Finding a given mean nearest-neighbour distance among crystals that contain chromium

A mean nearest-neighbour distance of 2.069 Å, within 0.020 Å, is sought among 10 crystals that contain chromium. The mean nearest-neighbour distance of each candidate is obtained separately from a PBEsol calculation in VASP 6.6.1.

The candidates are listed below together with their known mean atomic mass.

| candidate | structure | mean atomic mass (u) |
|---|---|---|
| TiCr3Cu2S8 | R-3m | 42.0 |
| ZrTiCr2N4 | Pmm2 | 37.4 |
| NaCrS2 | R-3m | 34.8 |
| Nb2CrN3 | I4/mmm | 46.6 |
| Cr2CuO3 | C2/m | 35.9 |
| CrFeOs2Sb6As2 | Cm | 114.1 |
| Ta2CrW3C6 | Cm | 86.5 |
| Zn13Cr | C2/m | 64.4 |
| CrWCN | P3m1 | 65.5 |
| Zr2HfCr | Pmmm | 103.2 |

For crystals that contain chromium, earlier calculations indicate that where the mean atomic mass is higher, the mean nearest-neighbour distance is mostly larger as well. This trend steers the search.

The calculation for CrFeOs2Sb6As2, the first candidate, yields a mean nearest-neighbour distance of 2.514 Å. As the result is too high, the search moves to a lower mean atomic mass and takes CrWCN (65.5 u), which comes out at 2.081 Å. The value is close enough to the target of 2.069 Å, so the search ends with this crystal.